**Search among crystals that contain nitrogen for a crystal with a specified effective electron mass**

We searched 11 crystals that contain nitrogen for a crystal whose effective electron mass equals 0.36 mₑ to within 0.02 mₑ, calculating one candidate at a time with SCAN in GPAW. Previously calculated values of the band gap for the candidates are summarised below.

<table>
<tr><th>candidate</th><th>structure</th><th>band gap (eV)</th></tr>
<tr><td>InBN2</td><td>P3m1</td><td>1.2</td></tr>
<tr><td>ScInN2</td><td>P3m1</td><td>1.7</td></tr>
<tr><td>CaTaNO2</td><td>P4/mmm</td><td>0.8</td></tr>
<tr><td>RbN3</td><td>P4/mmm</td><td>4.3</td></tr>
<tr><td>NaNbN2</td><td>R-3m</td><td>1.4</td></tr>
<tr><td>GaBN2</td><td>P3m1</td><td>3.6</td></tr>
<tr><td>KCNO</td><td>R3m</td><td>4.9</td></tr>
<tr><td>AlBN2</td><td>P3m1</td><td>4.9</td></tr>
<tr><td>GaAlN2</td><td>P3m1</td><td>3.3</td></tr>
<tr><td>KNO3</td><td>R3m</td><td>3.6</td></tr>
<tr><td>NaSbN2</td><td>R-3m</td><td>2.1</td></tr>
</table>

Earlier results for crystals that contain nitrogen had shown a tendency for those with a larger band gap to have a larger effective electron mass as well, and the search made use of this.

1. The first candidate was NaSbN2, for which the effective electron mass came out as 0.21 mₑ.
2. The value was below the target. A crystal with a larger band gap, GaAlN2 at 3.3 eV, was calculated next and yielded 0.24 mₑ.
3. The next candidate, GaBN2, was chosen for its larger band gap of 3.6 eV, because the previous value was too low. It gave 0.35 mₑ.

This value agreed with the target of 0.36 mₑ within the tolerance, and the crystal was taken as the one sought.